## Locating a crystal of specified transverse speed of sound among crystals that contain magnesium

This entry seeks a crystal with a transverse speed of sound of 3.801 km/s, within 0.100 km/s, among 14 crystals that contain magnesium. Each candidate is calculated in turn with PBE, using VASP. For each candidate, the volume per atom has already been calculated. The values are as follows.

```json
[
  {"candidate": "MgPbTeSe", "structure": "R3m", "volume per atom (Å³)": 28.2},
  {"candidate": "Mg4PBr5", "structure": "P-62m", "volume per atom (Å³)": 29.1},
  {"candidate": "Mg2SeS", "structure": "P3m1", "volume per atom (Å³)": 24.9},
  {"candidate": "Mg3ZnO4", "structure": "R-3m", "volume per atom (Å³)": 9.7},
  {"candidate": "MgSc2SiO6", "structure": "P-6m2", "volume per atom (Å³)": 11.0},
  {"candidate": "MgCdSn2O6", "structure": "R3", "volume per atom (Å³)": 12.6},
  {"candidate": "MgAuSn", "structure": "half-Heusler", "volume per atom (Å³)": 23.0},
  {"candidate": "MgZnCd2Te4", "structure": "I-4", "volume per atom (Å³)": 34.0},
  {"candidate": "MgSnO3", "structure": "cubic perovskite", "volume per atom (Å³)": 13.0},
  {"candidate": "MgCuSn", "structure": "half-Heusler", "volume per atom (Å³)": 20.3},
  {"candidate": "MgSe", "structure": "zinc blende", "volume per atom (Å³)": 26.9},
  {"candidate": "Mg6Te3Se2S", "structure": "P-62m", "volume per atom (Å³)": 23.3},
  {"candidate": "MgSc4ZnO8", "structure": "F-43m", "volume per atom (Å³)": 12.2},
  {"candidate": "BaMg4Si3", "structure": "P4/mmm", "volume per atom (Å³)": 23.0}
]
```

Earlier results for crystals that contain magnesium show that those with a larger volume per atom mostly have a lower transverse speed of sound. This guides the choice of candidate. Starting with Mg4PBr5, one obtains 1.846 km/s. The result falls short of the target. The next candidate is therefore MgSnO3, whose volume per atom is smaller at 13.0 Å³, and it yields 3.772 km/s. With the target of 3.801 km/s met within the tolerance, the search ends here, after two runs, with this crystal.